# Looking through films with (001) faces that contain indium for a wanted surface energy

Candidates: 9 films with (001) faces that contain indium. Wanted: a surface energy of 0.288 J/m², allowing 0.040 J/m². Each is calculated in turn with SevenNet-0 in SevenNet 0.13.0.

The candidates and their mean nearest-neighbour distances, known from earlier runs:

```
candidate       crystal structure    film  mean nearest-neighbour distance (Å)
InN(001)                rock salt  16.3 Å                               2.2948
LaInO3(001)                  Pnma  11.5 Å                               2.2080
TaInSe2S2(001)             P2_1/c   6.3 Å                               2.4016
AlInO3(001)                  C2/m  11.7 Å                               1.8478
InTe(001)               rock salt  15.7 Å                               3.0505
In2Ni3Bi2(001)               C2/m   5.1 Å                               2.6012
In2O3(001)                   C2/m  13.2 Å                               2.1519
TaInO4(001)                  P2/c  10.3 Å                               1.9555
In(001)                       bcc  13.3 Å                               3.2521
```

Within films with (001) faces that contain indium, earlier results suggest that a larger mean nearest-neighbour distance mostly means a lower surface energy. Candidates picked with that in mind.

For TaInO4(001), taken first, the calculated surface energy is 1.130 J/m².

The value is too high, so the next pick has a larger mean nearest-neighbour distance. InTe(001), with 3.0505 Å, gives 0.101 J/m².

Result below target. Next candidate In2Ni3Bi2(001), whose mean nearest-neighbour distance of 2.6012 Å is smaller. It gives 0.216 J/m².

The last two results, joined by a straight line, meet the target at a mean nearest-neighbour distance of about 2.3199 Å. Of the remaining crystals, InN(001) (2.2948 Å) is closest. It gives 0.249 J/m².

This is the crystal sought (target 0.288 J/m²). Search stopped after four runs.